Which biaxial strain in the (110) plane gives Ca4P2O (I4/mmm) a band gap of 1.10 eV, within 0.01 eV? This is determined with LDA in VASP 6.6.1. Calculations can be run at 0, +0.75, +1.5 and +2.25 % only.

Starting at +0.75 % gives 1.06 eV. This is too low, and one run does not show which way to go. A second run at +2.25 % gives 1.14 eV. A straight line through the last two runs reaches the target at about +1.50 %. The nearest available setting, +1.5 %, gives 1.10 eV. This is within the tolerance. The search is complete after three runs.